Which pressure gives Ba4Zr3TiO12 (P4/mmm) a band gap of 1.887 eV? The tolerance is 0.005 eV. Runs with LDA in Quantum ESPRESSO settle this. The crystal structures had been relaxed beforehand with r2SCAN. Only the settings 0, 2, 4, 6 and 8 GPa are available for runs.

Run one is at 0 GPa. It gives 1.790 eV. The opening run used the extreme setting at one end. Its value lay below the target. The remaining candidates all lie on one side of it. Of these, 2 GPa comes next. It yields 1.815 eV.

The last two runs define a straight line. It meets the target at about 7.8 GPa. At 8 GPa, the nearest setting, the value is 1.884 eV. This value counts as a match for the target of 1.887 eV. The search ends here.